Calculations with PBEsol in the unnamed code were used to find the pressure that brings the density of Ti4CoIr7 (C2/m) to 14.81 g/cm³ within 0.03 g/cm³. Calculations are available only at 0, 2.5, 5 and 10 GPa.

A first run was made at 10 GPa. It gives 15.17 g/cm³. The value obtained so far is too high, and pressure raises the density. The search therefore moved to 2.5 GPa, where the result is 14.79 g/cm³.

With this result inside the tolerance, the search is complete. It required two runs. Interpolation between the runs places exactly 14.81 g/cm³ at about 2.89 GPa.